Finding the biaxial strain in the (10-10) plane at which CoAuAs2 (P-3m1) attains a chosen density

This section concerns the biaxial strain in the (10-10) plane needed for the density of CoAuAs2 (P-3m1) to reach 9.839 g/cm³, within a tolerance of 0.010 g/cm³. I ran PET-MAD-S 1.6 calculations in UPET at successive settings. Calculations can be carried out only at the following settings: -1.5, 0, +1.5 and +3 %.

The initial calculation at 0 % resulted in 10.109 g/cm³. Given that stretching a crystal usually lowers its density, and that the value so far was too high, the appropriate next setting was +1.5 %. At this setting I found 9.996 g/cm³. The last two runs, joined by a straight line, point to about +3.6 %. At +3 %, the closest available setting, I obtained 9.841 g/cm³. This meets the target: at +3 % the value is 9.841 g/cm³, reached after three runs.